The question is which pressure brings the lattice parameter c of NbS (NiAs type) to 6.5941 Å within 0.0030 Å. It is answered by runs with PBEsol in ABINIT. Runs are possible only at 0, 2.5, 5 and 7.5 GPa.

A first calculation at 5 GPa yields 6.5680 Å.

So far the value is too low. It is known that pressure usually shortens the lattice parameters. This points to 0 GPa as the next setting. The result is 6.6017 Å.

The target lies somewhere between the runs at 0 GPa and 5 GPa. Next comes a run at 2.5 GPa, which gives 6.5844 Å.

No setting meets the target. The target 6.5941 Å falls between the results for 0 GPa and 2.5 GPa, which are neighbours. Both miss the tolerance. The nearer one is 0 GPa, at 6.6017 Å. Linear interpolation gives about 1.1 GPa.